For Sb (Pm-3m), the question is which pressure gives a density of 6.89 g/cm³ within 0.01 g/cm³. It is answered with PBE calculations, run in Quantum ESPRESSO. For this question the available settings are 0, 0.5, 1 and 1.5 GPa. No other values can be computed.

At 0.5 GPa, the first run yields 6.77 g/cm³. It is known that pressure raises the density. As the value obtained so far is too low, the search moves to 1 GPa, and the result there is 6.83 g/cm³. A straight line through the last two runs reaches the target at about 1.50 GPa. The nearest available setting is 1.5 GPa, which gives 6.89 g/cm³. This is close enough to the target to fall within the tolerance, and the search finishes with three runs.